At which share of Hf replaced by Zr does the lattice parameter a of HfSe2 (CdI2 type) come to 3.737 Å, within 0.001 Å? We answer this with PBE+D3(BJ) calculations in VASP. The search is limited to the settings 0, 33.3, 66.7 and 100 %.

A run at 33.3 % comes first. It returns 3.721 Å.

This is too low. One run does not show which way to go. A second run at 100 % gives 3.737 Å. That lies within the tolerance. The search took two runs.